Target: a formation energy of −1.599 eV/atom, within 0.100 eV/atom, among 11 crystals that contain niobium. Each candidate is calculated in turn using r2SCAN in VASP. The table gives the known mean atomic mass for every candidate.

```
candidate      structure  mean atomic mass (u)
Na2NbVO6           Fm-3m                  28.6
NbPtIrW5            Pmm2                 174.9
KNaNb2O6          P4/mmm                  34.4
TaNb2Al2W3            C2                 121.5
ZrTiNbN3            I4mm                  45.7
TiNbN2            P4/mmm                  42.2
NbRuAs      half-Heusler                  89.6
TiNbN2              Pmm2                  42.2
HfTa2NbMo4        P4/mmm                 127.1
TaNbW2As8             Cm                 103.4
TaNbAl2O8           Immm                  38.0
```

For crystals that contain niobium, earlier data link a higher mean atomic mass to a higher formation energy in most cases, and this steers the selection.

The first candidate is Na2NbVO6, with a formation energy of −2.574 eV/atom. Too low, so the search moves to a higher mean atomic mass and takes ZrTiNbN3, with 45.7 u. The result is −1.681 eV/atom. That matches the target of −1.599 eV/atom within the tolerance, so this is the crystal looked for, found after two runs.